We look among 12 crystals of space group Imm2 for an estimated Vickers hardness of 3.36 GPa, within 0.10 GPa. The estimated Vickers hardness is computed for a single candidate at a time, using MACE-MPA-0 in MACE 0.3.16. For each candidate, the formation energy comes from earlier calculations. They are listed here.

| candidate | formation energy (eV/atom) |
|---|---|
| In3SbP2 | −0.18 |
| Ga3As2P | −0.38 |
| AlIn4AsP4 | −0.29 |
| AlGaBP3 | −0.27 |
| In3As2P | −0.25 |
| Al3As2P | −0.54 |
| AlGa4Sb3As2 | −0.23 |
| AlB4AsP4 | −0.27 |
| Al4InAs2P3 | −0.49 |
| In3SbAs2 | −0.19 |
| AlIn2AsN2 | −0.27 |
| Ga5AsP4 | −0.42 |

The choice follows a trend seen in earlier results for crystals of space group Imm2. In these crystals, the estimated Vickers hardness mostly falls as the formation energy rises. A higher formation energy usually means a lower estimated Vickers hardness.

1. The first candidate is Ga3As2P. Its estimated Vickers hardness comes out at 5.99 GPa.
2. That is too high. So the next crystal should have a higher formation energy. We pick AlGa4Sb3As2, with −0.23 eV/atom. It gives 4.09 GPa.
3. To bring the value down, we need a higher formation energy. In3SbP2 has −0.18 eV/atom and gives 3.38 GPa.

That matches the target of 3.36 GPa. The search ends here, after three runs.